To find the strain along [100] under uniaxial stress for which the volume per atom of Sr2TiNbO6 (P4/mmm) equals 12.91 Å³ within 0.01 Å³, we run a series of PBE calculations in VASP. We can run calculations at -1.6, -0.8, 0, +0.8 and +1.6 %, and at no other settings.

Our first run is at +1.6 % and gives 12.97 Å³. So far the value is too high. Since stretching a crystal usually gives it more volume, the next run moves to the side that this points to, with +0.8 %, and gives 12.91 Å³. This is close enough to the target of 12.91 Å³, within the tolerance, and the search ends after two runs.